The aim here is to find the biaxial strain in the (111) plane at which BaTaO3 (cubic perovskite) has a volume per atom of 13.687 Å³, within 0.030 Å³. The calculations use r2SCAN in VASP. Keep in mind that results exist only at -2, -1, 0, +1 and +2 %.

At 0 %, the first result is 13.740 Å³. So far the result is too high. We know that stretching a crystal usually gives it more volume, so the search moves to -1 %. That run gives 13.595 Å³. Between the neighbouring settings -1 % and 0 % the result passes the target of 13.687 Å³, but both miss it by more than the tolerance. So no setting fits. The closest one is 0 %, with 13.740 Å³, and a straight line between the two results crosses the target at about -0.4 %.